There are 11 candidates, all crystals that contain nickel. The goal is a Young's modulus of 145.25 GPa, with a tolerance of 3.00 GPa. Calculations use MACE-MPA-0 in MACE 0.3.16, one crystal at a time.

Known values of the volume per atom, from earlier calculations, are as follows:

| candidate | structure | volume per atom (Å³) |
|---|---|---|
| MnFeCoNi | P2/m | 11.22 |
| Ni2CuSn | Cmcm | 13.28 |
| Ni6Si2Ge | P-62m | 11.31 |
| Co5NiIr2 | C2/m | 12.06 |
| Ti3Co2NiSi3 | Amm2 | 13.04 |
| NiIrGe2 | Pmc2_1 | 14.78 |
| Al3In3Ni4 | P2/m | 16.00 |
| CoNi2PtSi4 | Pm | 12.80 |
| Al4NiCu2 | R3m | 14.16 |
| MnNi2Mo | Pmmm | 12.46 |
| Ni2PdPtRu2Si3 | Amm2 | 12.91 |

Earlier results for crystals that contain nickel show a trend. Those with a larger volume per atom mostly have a lower Young's modulus. This guides the choice.

The first candidate is Al4NiCu2. Its Young's modulus comes out at 102.50 GPa. The value lies below the target. A candidate with a smaller volume per atom is needed. Ti3Co2NiSi3, at 13.04 Å³, gives 214.93 GPa. A straight line through the last two results puts the target at a volume per atom of about 13.73 Å³. Of the remaining candidates, Ni2CuSn comes nearest, at 13.28 Å³. It gives 144.43 GPa. This is the crystal sought. The search ends after three runs.